For MoAsI (R3m), the goal is a density of 7.70 g/cm³ within 0.01 g/cm³, and LDA calculations in SIESTA 5.4.2 are used to find the strain along [1-100] under uniaxial stress that achieves it. Because the runs could be performed only at -1, 0, +1 and +2 %, the search for the wanted value is restricted to these settings.

The search opens with a run at 0 %, which gives 7.78 g/cm³. The value so far was too high. Because stretching a crystal usually lowers its density, the next run used +1 %, which gave 7.74 g/cm³. From the last two runs, a linear estimate puts the target at roughly +2.0 %. At +2 %, the closest setting available, the result is 7.70 g/cm³. That is close enough to the target of 7.70 g/cm³, and the search is complete after three runs.